Which of 11 crystals that contain zinc comes to a longitudinal speed of sound of 5.430 km/s, give or take 0.060 km/s? To find out, Stillinger-Weber calculations in LAMMPS 22 Jul 2025 are run for one candidate at a time. The following table gives, for each candidate, the volume per atom obtained in earlier calculations.

```
candidate	structure	volume per atom (Å³)
Zn3Cd2Te5	R3m	30.48
ZnSe	wurtzite	22.77
ZnCd3SeS3	Pm	24.29
ZnCd2HgSe4	Pm	26.48
Zn2TeS	P-4m2	24.23
Zn2CdS3	P3m1	21.35
ZnCd2HgSe2S2	Pm	24.95
Zn4CdSeS4	R3m	21.39
Zn8Cd2TeSe4S5	Pm	22.84
Zn5Cd2Te7	R3m	29.88
ZnCdHgS3	P3m1	23.09
```

Earlier results for crystals that contain zinc show that those with a larger volume per atom mostly have a lower longitudinal speed of sound, and this guides the choice of candidates.

The search opens with ZnCdHgS3, for which the result is 4.650 km/s. As the result is too low, the search moves to a smaller volume per atom and takes Zn2CdS3 (21.35 Å³), which comes out at 5.392 km/s. The value is close enough to the target of 5.430 km/s, so the search ends with this crystal.